Using PBE in the unnamed code, we calculate the density of KTcO4 (I4_1/a) at several values of the pressure until it reaches 3.430 g/cm³, within 0.050 g/cm³. Calculations are available only at 0, 3, 6, 9 and 12 GPa, so the answer has to be chosen from among these settings.

A first calculation at 0 GPa yields 3.044 g/cm³. The result up to now is too low. It is known that pressure raises the density, so the setting should be changed in that sense, and we therefore try 3 GPa, obtaining 3.423 g/cm³. That is close enough to the target, and the search is complete after two runs.